This entry seeks the biaxial strain in the (0001) plane at which HfTiSi2C4 (P3m1) has a band gap of 1.42 eV. A deviation of 0.01 eV is accepted. The runs use G0W0@PBE in VASP. The structures used here come from an earlier relaxation with PBE. Each run must use one of the settings -3, -1.5, 0, +1.5 and +3 %.

A first calculation at 0 % yields 1.50 eV. The result is too high. A second point is needed to find the direction. At -3 % the value is 1.39 eV. The last two runs define a straight line. It meets the target at about -2.2 %. At -1.5 %, the nearest setting, the value is 1.44 eV. The settings -3 % and -1.5 % are neighbours among those available. The target of 1.42 eV lies between their results. Neither result is within the tolerance. The closer of the two is -1.5 %, with 1.44 eV. A straight line between the two results reaches the target at about -2.1 %.